### Locating the share of Sn replaced by Ca at which SnSe (rock salt) attains a target density

At which share of Sn replaced by Ca does the density of SnSe (rock salt) come to 4.55 g/cm³, within 0.10 g/cm³? This question is addressed by PBEsol calculations performed with VASP 6.6.1. No settings other than 0, 25, 50, 75 and 100 % were included in the calculations.

A first run is performed at 50 % and gives 5.07 g/cm³. As the result lies above the target and the direction of change is not yet known, a second calculation is carried out at 75 %. It gives 4.49 g/cm³. The search is complete: 75 % gives 4.49 g/cm³, meeting the target after two runs. The interpolated setting for exactly 4.55 g/cm³ is approximately 72.4 %.